# A search of single layers for a specified work function

Using PBE+D3(BJ) in the unnamed plane-wave code, we compute the work function of 12 single layers one by one until a candidate reaches 5.873 eV within 0.050 eV. The table below gives the mean nearest-neighbour distance of every candidate from earlier calculations.

```
candidate     mean nearest-neighbour distance (Å)
TaFeSe4                                    2.4442
VSnS4                                      2.4146
ScNb2InSe4S4                               2.5050
FeCoO4                                     1.8714
TaSnS4                                     2.4922
NbSnS4                                     2.4999
MoTeSe                                     2.6068
NbVSnS6                                    2.4285
Ta3VSe8                                    2.5413
ZrTi2SnTe8                                 2.8019
NbSeS                                      2.5132
HfTiSe2S2                                  2.5042
```

The choice of candidates follows a trend seen in earlier results for single layers. In these, a larger mean nearest-neighbour distance usually comes with a smaller work function.

Our first calculation, for TaFeSe4, gives 4.675 eV. A smaller mean nearest-neighbour distance should raise the result, so we calculate FeCoO4, with 1.8714 Å, and find 7.418 eV. The value exceeds the target. We therefore choose VSnS4, whose mean nearest-neighbour distance is larger at 2.4146 Å, and obtain 5.955 eV. A straight line through the last two results puts the target at a mean nearest-neighbour distance of about 2.4450 Å. Of the remaining candidates, NbVSnS6 comes closest (2.4285 Å) and gives 5.840 eV. With this result inside the tolerance, the search identifies this crystal and concludes after four runs.